Finding the biaxial strain in the (0001) plane at which LiAlO2 (R-3m) reaches a chosen maximum zone-centre phonon frequency without LO shift

Here I looked for the biaxial strain in the (0001) plane that gives LiAlO2 (R-3m) a maximum zone-centre phonon frequency without LO shift of 715 cm⁻¹, allowing a deviation of 2 cm⁻¹. All runs used PBE in VASP. Since the calculations can only be done at -1, 0, +1 and +2 %, the question really comes down to which of these settings gets closest.

At 0 %, the starting point, the result is 703 cm⁻¹. This is below the target. With only one point it is not clear in which direction to move, so I tried +2 % next, which gives 679 cm⁻¹. A linear estimate from the last two runs suggests -1.0 %. I ran the nearest available setting, -1 %, and got 716 cm⁻¹. Since this is within the tolerance, the search is finished, with three runs in total.